## Search over biaxial strain in the (001) plane for the volume per atom of MgNi3C (Pm-3m)

The aim is the biaxial strain in the (001) plane at which MgNi3C (Pm-3m) has a volume per atom of 10.858 Å³, within 0.030 Å³. Runs with PET-OMat-S in UPET 0.3.1 are used to find it. Runs are available only at -3.6, -2.4, -1.2 and 0 %.

The run at 0 % comes first and gives 11.054 Å³. It is known that stretching a crystal usually gives it more volume. The value so far being too high, −1.2 % was chosen next and gave 10.875 Å³. This meets the target of 10.858 Å³ within the tolerance, and the search stops after two runs.